To establish the pressure at which the minimum direct gap of Cs2O (R-3m) equaled 1.833 eV to within 0.030 eV, a series of r2SCAN calculations was run in VASP. Only the settings 0, 0.5, 1 and 1.5 GPa were available for the calculations.

The first run, at 1.5 GPa, gave 2.446 eV. With the first result too high at an end of the available range, all remaining candidates lay on a single side. 0.5 GPa was tried next and gave 2.110 eV. A linear estimate based on the last two runs gave about -0.32 GPa, and the next calculation was made at the nearest setting, 0 GPa. It gave 1.835 eV. The target of 1.833 eV was thus met within the tolerance, and no further runs were made.